## Pb4TeSe2S (Pmmm): finding the share of Pb replaced by Sn that gives the wanted density

We calculate the density of Pb4TeSe2S (Pmmm) with LDA in CP2K 2026.2 at several values of the share of Pb replaced by Sn, and stop when it reaches 6.255 g/cm³ within 0.100 g/cm³. At present the workflow accepts just the settings 0, 25, 50, 75 and 100 %.

Our first run uses 0 % and returns 8.618 g/cm³. At the outermost setting the first run gives a value that is too high. The remaining candidates all lie on one side, and the next run, with 50 %, gives 7.472 g/cm³.

Still short of the target, we push further to 75 %, which gives 6.921 g/cm³. We move in the right direction but fall short, so the next run is at 100 %, further on. It yields 6.300 g/cm³. This is within the tolerance, so the search ends.

All runs so far appear in the following table in the order in which they were made.

\begin{tabular}{lr}
\hline
share replaced (\%) & density (g/cm³) \\
\hline
0 & 8.618 \\
50 & 7.472 \\
75 & 6.921 \\
100 & 6.300 \\
\hline
\end{tabular}